Which of 13 crystals of three elements has a volume per atom of 12.7 Å³, within 0.4 Å³? We calculate the volume per atom for one candidate at a time with PBE+U in VASP 6.6.1.

For every candidate we already know the mean atomic mass, given in the following table.

```
candidate  structure  mean atomic mass (u)
CrFe3O6           R3                 31.55
V2CdO4        I4_1/a                 39.76
Li4NiF7       Pmn2_1                 18.29
LiCr2F7         C2/c                 24.39
EuAl3Ni2        Cmcm                 58.38
VTl3F7            Cm                 72.46
KCr4O8          I4/m                 28.85
Fe7IrO12        C2/m                 38.76
La3FeO6       Cmc2_1                 56.86
Mn6O7F5           Cm                 29.81
Eu3Ga2Fe6      Im-3m                 84.58
GdGaPd          Pbcm                111.13
CdFeF4        I4/mcm                 40.71
```

Previous results for crystals of three elements point to a simple trend, in which those with a higher mean atomic mass mostly also have a larger volume per atom. The choice of candidates follows this trend.

We start with GdGaPd, which gives 20.5 Å³. That is too high, so next comes a crystal with a lower mean atomic mass: La3FeO6, whose mean atomic mass is 56.86 u. It gives 16.1 Å³. To bring the result down, we choose CrFe3O6, whose mean atomic mass is lower at 31.55 u. The calculation gives 10.4 Å³. From the last two results, a straight line reaches the target at a mean atomic mass of about 41.76 u. We take CdFeF4 (40.71 u), the nearest remaining candidate, and get 13.1 Å³. This crystal meets the target of 12.7 Å³ within the tolerance, which ends the search after four runs.